To find the pressure that brings the Fermi velocity of Pd (fcc) to 2.948 ×10⁵ m/s within 0.006 ×10⁵ m/s, a series of r2SCAN calculations was run in GPAW. Calculations are, however, available only at 0, 1.5, 3 and 6 GPa, so the answer must be drawn from these settings alone.

The calculation at 0 GPa returns 2.903 ×10⁵ m/s. 1.5 GPa is taken next, because the first run, made at the outermost setting, returned a value that was too low and so left only one direction open. The value at 1.5 GPa is 2.931 ×10⁵ m/s. Taking the last two results to lie on a straight line gives an estimate of about 2.4 GPa, and the run is made at the nearest available setting, 3 GPa. It gives 2.959 ×10⁵ m/s. Thus no available setting reproduces the target of 2.948 ×10⁵ m/s to within the tolerance. It lies between the values obtained for the adjacent settings 1.5 GPa and 3 GPa. The closer is 3 GPa, with 2.959 ×10⁵ m/s, and interpolating in a straight line between the two gives about 2.4 GPa.

The table that follows sets out all of these runs in the sequence in which they were performed.

```
pressure (GPa)  mean Fermi velocity (×10⁵ m/s)
0                                        2.903
1.5                                      2.931
3                                        2.959
```